## Elastic constant C12 among crystals that contain silver

Using PET-OMat-S in UPET 0.3.1, we calculate the elastic constant C12 of 12 crystals that contain silver one by one until we find an elastic constant C12 of 97.0 GPa within 4.0 GPa.

The table below lists the formation energy for each candidate, taken from earlier calculations.

\begin{tabular}{lrr}
\hline
candidate & structure & formation energy (eV/atom) \\
\hline
AlAgAu4 & P-6m2 & -0.147 \\
Ni2AgGe & Heusler & 0.005 \\
ScAgS2 & R3m & -1.232 \\
Ag2AuSb & P3m1 & 0.109 \\
SrAg2S2 & P-3m1 & -0.897 \\
CuAgRh & P3m1 & 0.138 \\
Li4CuAgBi2 & R3m & -0.306 \\
Al6CoAg4Pt & P4/mmm & -0.266 \\
GaCoAgAu & P4mm & 0.001 \\
AgRu3 & I4/mmm & 0.548 \\
Al3CuAg3Pt & P4mm & -0.192 \\
La3ScAg4 & Im-3m & -0.224 \\
\hline
\end{tabular}

For crystals that contain silver, earlier results suggest a simple rule: a higher formation energy usually means a higher elastic constant C12. We let this rule steer the search.

We start with Ni2AgGe and obtain 144.6 GPa. The value exceeds the target, so Li4CuAgBi2, with a lower formation energy of −0.306 eV/atom, comes next and gives 29.5 GPa. Fitting a straight line to the last two results points to a formation energy of about −0.124 eV/atom. The nearest candidate left is AlAgAu4 with −0.147 eV/atom, and we find 136.4 GPa. The linear estimate through the last two points is a formation energy of about −0.206 eV/atom. We calculate Al3CuAg3Pt, whose formation energy of −0.192 eV/atom is closest, and get 110.6 GPa. That is too high, so the next candidate has a lower formation energy: Al6CoAg4Pt, with −0.266 eV/atom. It gives 98.3 GPa. This is the crystal that meets the target of 97.0 GPa, so the search is complete.